Task: find the share of P replaced by As at which SiP2O7 (P2_1/c) has a density of 3.79 g/cm³ (tolerance 0.05 g/cm³). Method: PBEsol, in VASP 6.6.1. Given: calculations can be carried out at 0, 25, 50, 75 and 100 % and at no intermediate or further setting.

Run 1 (50 %): 4.03 g/cm³. The value is too high. One run does not give the direction, so a second run follows at 75 %: 4.27 g/cm³.

The last two runs, joined by a straight line, put the target near 25 %. Run at 25 %, the closest available: 3.79 g/cm³. This is within the tolerance, and the search ends.